Adjusting pressure to reach a chosen volume per atom in YTaO4 (P-4m2)

Target: a volume per atom of 11.159 Å³ for YTaO4 (P-4m2), within 0.010 Å³. To get there, the pressure is changed and each run is calculated in VASP 6.6.1 with PBEsol. The available settings are 0, 1.5, 3 and 4.5 GPa, and no others can be run.

First run at 0 GPa: 11.244 Å³. Current value too high. As pressure lowers the volume per atom, 3 GPa is the setting to try now. It gives 11.072 Å³. Drawing a straight line through the two latest results points to roughly 1.5 GPa. At 1.5 GPa, the nearest setting, the value is 11.157 Å³. This meets the target of 11.159 Å³. Search ends.